**Finding the biaxial strain in the (0001) plane at which Nb4VN5 (P-6m2) reaches a chosen mean nearest-neighbour distance**

For Nb4VN5 (P-6m2), the question is what biaxial strain in the (0001) plane gives a mean nearest-neighbour distance of 2.174 Å, within 0.002 Å. Runs at different settings were calculated in VASP with PBEsol. No settings other than -2, -1, 0, +1 and +2 % can be used in the calculations.

The first run, at +2 %, gives 2.195 Å.
The current result is too high. From physics it is known that stretching a crystal usually moves its atoms apart. Following this, the next run used +1 % and gave 2.185 Å.
The last two results suggest, using a straight line, that the target lies at about -0.1 %. The run at 0 %, the nearest available setting, gives 2.175 Å.
This result is close enough to the target of 2.174 Å, and the search stops after three runs.